At which pressure does the density of AlB2N3 (R32) come to 2.597 g/cm³, within 0.007 g/cm³? We answer this with calculations using r2SCAN+rVV10 in the unnamed plane-wave code. Calculations were possible only at 0, 0.5, 1 and 2 GPa.

The search begins at 0 GPa, with a result of 2.523 g/cm³. The value so far is too low. Since pressure raises the density, the next setting should lie on the side that corrects this, so we try 0.5 GPa, which gives 2.562 g/cm³. Going by a straight line through the last two runs, the target lies at about 0.95 GPa. So the next run is at 1 GPa, the nearest possible setting, which gives 2.597 g/cm³. The result is within the tolerance, so the search is complete after three runs in total.